Which of 10 crystals of space group Fm-3m that contain gallium has an elastic constant C44 of 24.87 GPa, within 4.00 GPa? The elastic constant C44 is calculated for one candidate at a time with PET-OMat-S in UPET.

The following table gives the mean nearest-neighbour distance of the candidates. The values come from earlier calculations.

| candidate | mean nearest-neighbour distance (Å) |
|---|---|
| Sr2GaSbO6 | 2.16 |
| GaCu7 | 2.58 |
| GaRu3 | 2.64 |
| ThGa12 | 2.50 |
| Sr2GaBiO6 | 2.18 |
| GaFe3 | 2.49 |
| Li3Ga | 2.75 |
| Sr2TaGaO6 | 2.16 |
| GaPb3 | 3.37 |
| Ga7Mo | 2.85 |

Among crystals of space group Fm-3m that contain gallium, a larger mean nearest-neighbour distance has in earlier results mostly gone together with a lower elastic constant C44. The search draws on this tendency. Starting with Sr2GaSbO6, we obtain 98.10 GPa. Too high a result points to a crystal with a larger mean nearest-neighbour distance. The choice is Li3Ga, with 2.75 Å. It yields 27.01 GPa. This value is close enough to the target of 24.87 GPa. The search among the crystals ends here.